**Which of the crystals of space group C2/m has the wanted band gap**

This section searches 12 crystals of space group C2/m for a band gap of 5.51 eV, with a tolerance of 0.20 eV. The calculations use HSEsol in VASP and proceed candidate by candidate. A separate relaxation with PBEsol supplied the crystal structures.

The mean atomic mass of every candidate is already known. The table lists it.

```
candidate	mean atomic mass (u)
Sc2Ti2O7	27
Sr2TaAlO6	48
Y6ScInN8	50
GeSn3O8	46
NbCoO4	36
Ru3OsP8	62
Zr2TiSnS8	50
Al3Cu2AgO6	34
Sc2O3	28
ScInCu2O4	44
ScAlN2	25
In2Si2O7	36
```

Among crystals of space group C2/m, a higher mean atomic mass has in earlier results mostly gone together with a smaller band gap. The search draws on this tendency. The search starts with GeSn3O8. The result is 2.65 eV. Since the value is too low, the next candidate should have a lower mean atomic mass. For Sc2O3 (28 u), the result is 5.47 eV. With this result the target is met within the tolerance. This crystal is the answer, and the search took two runs.